## A search over biaxial strain in the (100) plane for a target density in TiO2 (Pnma)

The question is at which biaxial strain in the (100) plane the density of TiO2 (Pnma) reaches 3.84 g/cm³, within 0.01 g/cm³. We answer it with HSE06 calculations in the unnamed code. In this protocol, the allowed settings are fixed to -1, 0, +1 and +2 %. Intermediate settings cannot be run.

We begin with 0 %, which yields 3.89 g/cm³.
Known from physics: stretching a crystal usually lowers its density. With the current value too high, the search moves to +1 % and obtains 3.85 g/cm³.
With this, the target of 3.84 g/cm³ is met within the tolerance, and the search stops.